My question here is simple: what strain along [111] under uniaxial stress brings the transverse strain of CaSO4 (F-43m) to -0.968 %, give or take 0.090 %? To find out, I ran PBEsol+D3(BJ) calculations in SIESTA. I could only run the calculations at -2, -1, +1 and +2 %, so the answer has to come from those settings.

The first calculation, at +1 %, comes out at -0.452 %.

So far the value was too high. It is well established that a crystal that is stretched in one direction usually shrinks across it, so the next setting to try was +2 %, and it gave -0.934 %.

This is within the tolerance, so the search is over.